The aim is to find which of 10 crystals of space group P-3m1 has a density of states near the Fermi level of 0.39 states/eV per atom within 0.01 states/eV per atom. Calculations with PBEsol in GPAW treat the candidates one after the other. The crystal structures come from a prior relaxation with r2SCAN. All candidates come with a known mean atomic mass, given in the following table.

| candidate | mean atomic mass (u) |
|---|---|
| Zr2TaC3 | 66.6 |
| InAu | 155.9 |
| ZrPdTe4 | 118.0 |
| GeSn | 95.7 |
| HfPdTe4 | 132.6 |
| CaSn2Sb2 | 104.2 |
| Al2HgC2 | 55.7 |
| GePbC | 97.3 |
| InPd | 110.6 |
| InCu | 89.2 |

We select candidates using earlier results for crystals of space group P-3m1, in which a higher mean atomic mass mostly accompanies a higher density of states near the Fermi level. Our first calculation, for ZrPdTe4, gives 0.37 states/eV per atom. The value falls short of the target. We therefore choose HfPdTe4, whose mean atomic mass is higher at 132.6 u, and obtain 0.36 states/eV per atom. Contrary to the rule of thumb, HfPdTe4 takes the value further from the target. The mean atomic mass evidently does not decide the outcome alone, and the search goes on. To bring the value up, we move to InAu, which has a higher mean atomic mass (155.9 u). Its result is 0.40 states/eV per atom. The search ends with InAu, whose value of 0.40 states/eV per atom matches 0.39 states/eV per atom within the tolerance.